Question: which strain along [001] under uniaxial stress gives LaFeSi (P4/nmm) a maximum zone-centre phonon frequency without LO shift of 386.7 cm⁻¹, to within 0.5 cm⁻¹? Runs with the unnamed code at the PBEsol level settle it. The calculations are limited to -4.5, -3, -1.5 and 0 %.

A first calculation at 0 % yields 389.6 cm⁻¹. Since the first run was already at an end of the range and came out too high, all remaining settings lie on one side. −3 % is next and gives 383.8 cm⁻¹. A straight line through the last two runs reaches the target near −1.5 %. The nearest available setting, −1.5 %, gives 386.7 cm⁻¹. That matches 386.7 cm⁻¹ within tolerance, so the search stops here, after three runs.